This example searches among 9 crystals of space group I-4m2 that contain selenium. The goal is a minimum optical phonon frequency of 16 cm⁻¹, within 1 cm⁻¹. Each run calculates one candidate with SevenNet-l3i5 in SevenNet 0.13.0.

From earlier calculations, each candidate has a known bulk modulus. The table gives them.

```json
[
  {"candidate": "MgCd2Se2S", "bulk modulus (GPa)": 48},
  {"candidate": "BeCd2Se2S", "bulk modulus (GPa)": 55},
  {"candidate": "Hg5Te4Se", "bulk modulus (GPa)": 35},
  {"candidate": "CdHg2Te2Se", "bulk modulus (GPa)": 37},
  {"candidate": "MgZn2Se3", "bulk modulus (GPa)": 51},
  {"candidate": "Zn5Te4Se", "bulk modulus (GPa)": 48},
  {"candidate": "Cd2HgSe2S", "bulk modulus (GPa)": 47},
  {"candidate": "MgHg2Te2Se", "bulk modulus (GPa)": 36},
  {"candidate": "BeHg2Te2Se", "bulk modulus (GPa)": 45}
]
```

For crystals of space group I-4m2 that contain selenium, earlier results link the two properties: a higher bulk modulus mostly comes with a higher minimum optical phonon frequency. This tells us which candidate to try.

For MgCd2Se2S, the first candidate, we get 51 cm⁻¹.

The value exceeds the target. Next is Hg5Te4Se, with a lower bulk modulus, namely 35 GPa. The calculation gives 16 cm⁻¹.

This matches the target of 16 cm⁻¹, so this crystal is the answer.